## Screening crystals that contain iron for a wanted density

Which of these 14 crystals that contain iron has a density of 4.82 g/cm³, give or take 0.40 g/cm³? We go through them one by one, computing the density with MACE-MPA-0 in MACE.

The table below gives the mean atomic mass, which we already have for each candidate.

| candidate | structure | mean atomic mass (u) |
|---|---|---|
| Mn3Fe5 | Im-3m | 56 |
| CrFeB7C | Pm | 20 |
| CaFePbBiO6 | F-43m | 61 |
| Cr2Fe2C | P4/mmm | 46 |
| La2ScFeO6 | P4/mmm | 47 |
| NbFe | CsCl type | 74 |
| Fe2Pb | P6_3/mmc | 106 |
| Fe3Pt2 | Immm | 112 |
| GaFeO3 | R3c | 35 |
| AlFeMo | I4mm | 60 |
| HfFe2W | P4/mmm | 119 |
| RbFeCl3 | P6_3/mmc | 50 |
| MnFe5Co4 | P4/mmm | 57 |
| Fe5NiPt2 | Cmmm | 91 |

Among earlier results for crystals that contain iron, those with a higher mean atomic mass mostly have a higher density, so that is what guides the choice here.

First up is Fe3Pt2, which gives 13.52 g/cm³. The value lies above the target. A crystal with a lower mean atomic mass should help, so GaFeO3 (35 u) is next, giving 5.55 g/cm³. Following a straight line through the last two results lands at a mean atomic mass near 28 u. CrFeB7C, at 20 u, is the nearest remaining match, and it gives 4.55 g/cm³. That matches the target of 4.82 g/cm³, so this is the crystal the search was after.